Calculations with Tersoff in LAMMPS are used to find the share of Si replaced by Ge at which Si (diamond) has a bulk modulus of 75.8 GPa, to within 1.0 GPa. At settings other than 0, 12.5, 62.5, 87.5 and 100 %, no runs could be done.

A first run at 12.5 % results in 94.8 GPa. Because the value is too high and one run gives no direction, a second calculation is done at 87.5 %. The result is 78.3 GPa.

A linear estimate from the last two runs puts the target at about 99 %, so the next run is at 100 %, the nearest setting available. It gives 75.8 GPa. The difference from the target is within the tolerance, and the search was complete after three runs.